Calculations with SIESTA at the LDA level were used to find the pressure for which the mean nearest-neighbour distance of Si3GeO8 (Pmmm) lies within 0.0020 Å of 1.7574 Å. Only a fixed set of settings could be run, namely 0, 5, 10 and 15 GPa.

My first calculation was made at 5 GPa and gave 1.7682 Å. It is known that pressure usually brings the atoms closer together. Because the current value was too high, this pointed to 15 GPa as the next setting, and the run there gave 1.7529 Å. According to a linear estimate, the target lies at about 12.1 GPa. The run at 10 GPa, as close to this as the settings allow, gave 1.7604 Å. This search found no suitable setting. For the neighbouring settings 10 GPa and 15 GPa, the results lie on either side of 1.7574 Å, each outside the tolerance. I take 10 GPa, at 1.7604 Å, as the closest, and linear interpolation suggests about 12.0 GPa.